For NbS (NiAs type), the pressure is varied until the Fermi velocity comes to 5.224 ×10⁵ m/s, within 0.008 ×10⁵ m/s. The calculations use LDA (VWN) in FLEUR MaX-R8.1. Before these calculations, all structures were relaxed with r2SCAN. The available settings are 0, 2.5, 5 and 7.5 GPa, and runs at any other setting are not possible.

Run 1, at 0 GPa: 5.065 ×10⁵ m/s. Too low at the extreme setting, so the next run moves inward. At 2.5 GPa the result is 5.120 ×10⁵ m/s. A linear estimate from the last two runs puts the target near 7.2 GPa. The next run is at 7.5 GPa, the closest setting available, and gives 5.225 ×10⁵ m/s. This is within the tolerance, and the search ends after three runs.